### A screen of crystals of four elements for a given effective electron mass

The aim is to find, among 12 crystals of four elements, one with an effective electron mass of 0.284 mₑ (tolerance 0.020 mₑ). Candidates are calculated one by one using WC in FLEUR. Structures were taken as relaxed with PBE prior to the calculations reported here. For each candidate, the band gap is already known from earlier calculations and is given here.

| candidate | structure | band gap (eV) |
|---|---|---|
| Y2ScInN4 | R-3m | 0.803 |
| Li2TaNbO6 | R-3 | 2.776 |
| Mg2TiSiO6 | R3 | 3.368 |
| MgGa4CdO8 | F-43m | 2.065 |
| AlGaIn2O6 | P-6m2 | 1.538 |
| AlGa2InO6 | P-3m1 | 1.911 |
| Sc2InBN4 | P3m1 | 1.038 |
| YSc2InN4 | P2/m | 0.753 |
| ZrTiGe2O6 | Fm-3m | 1.572 |
| Li2TaSbO6 | R-3 | 2.885 |
| ScAlIn2N4 | P2/m | 0.727 |
| Sc2AlGaO6 | R3 | 4.461 |

Earlier results for crystals of four elements show that those with a larger band gap mostly have a larger effective electron mass, and this guided the choice of candidates.

Starting with Sc2InBN4, the calculated effective electron mass is 0.230 mₑ. To bring the value up, a candidate with a larger band gap is needed. ZrTiGe2O6, whose band gap is 1.572 eV, gives 0.277 mₑ. The search ends with this crystal, whose result is within the tolerance.